# Search over pressure for a prescribed Drude plasma energy of Ga2Au (antifluorite)

At which pressure does the Drude plasma energy of Ga2Au (antifluorite) come to 7.770 eV within 0.040 eV? This was determined from a series of PBEsol calculations performed with the unnamed plane-wave code. Runs are available at 0, 2.5, 5 and 10 GPa and at no other settings.

A calculation at 5 GPa gives a value of 7.683 eV. The value is too low. A further run at 10 GPa was needed to determine the direction of the trend, and gives 7.887 eV. Settings 5 GPa and 10 GPa are adjacent among those available, and the target of 7.770 eV lies between their results, yet neither result falls within the tolerance. The closer of the two is 5 GPa, with 7.683 eV. A linear interpolation between the two results reaches the target at about 7.1 GPa.